Target: a minimum optical phonon frequency of 273 cm⁻¹ within 1 cm⁻¹ for MoS2 (single layer). Variable: biaxial strain in its plane. Calculations: LAK, VASP 6.6.1. Restriction: the setting is limited to 0, +1, +2 and +4 %.

At 0 %, the first run gives 279 cm⁻¹. Since the first run already sat at an end of the range and came out too high, every remaining candidate lies on one side of it. Next: +2 %. Result: 273 cm⁻¹. This is close enough to the target, and the search ends here after two runs.